This part looks for a crystal among 16 crystals of space group P3m1 that contain carbon whose minimum direct gap is 3.595 eV, with a tolerance of 0.100 eV. Candidates are calculated one after the other with r2SCAN, using GPAW 26.7.0.

For each candidate, the volume per atom has been calculated before, and the values are given in the table below.

| candidate | volume per atom (Å³) |
|---|---|
| Si4SnC5 | 11.449 |
| GeC | 11.950 |
| GeC5 | 7.723 |
| Zr2HfSiC4 | 14.752 |
| ZrSi2C3 | 12.306 |
| Si7SnC8 | 11.049 |
| HfSi5C6 | 11.272 |
| HfTi2SiC4 | 13.065 |
| TiAlCN | 11.063 |
| TiSi5C6 | 10.833 |
| ZrSi5C6 | 11.306 |
| SiC5 | 7.248 |
| TiSi2C3 | 11.289 |
| HfSi2C3 | 12.221 |
| Ge2SnC3 | 13.637 |
| SiGe2C3 | 11.714 |

Among crystals of space group P3m1 that contain carbon, the minimum direct gap has mostly been found to decrease as the volume per atom becomes larger in earlier results, so this helped decide which candidate to try next.

The first calculation is for Zr2HfSiC4 and gives 1.547 eV. The result lies below the target, so Si7SnC8 is tried next, as its volume per atom is smaller (11.049 Å³). It gives 2.954 eV. The value is too low. The next choice is therefore GeC5, which has a smaller volume per atom of 7.723 Å³, and its result is 2.817 eV. With GeC5, the value moved away from the target instead of closer, which shows that the volume per atom does not decide everything. The search therefore continues. Since the result is below the target, a crystal with a smaller volume per atom is chosen next. This is SiC5, whose volume per atom is 7.248 Å³, and it gives 3.640 eV. Since this lies within the tolerance, this crystal is the one being searched for.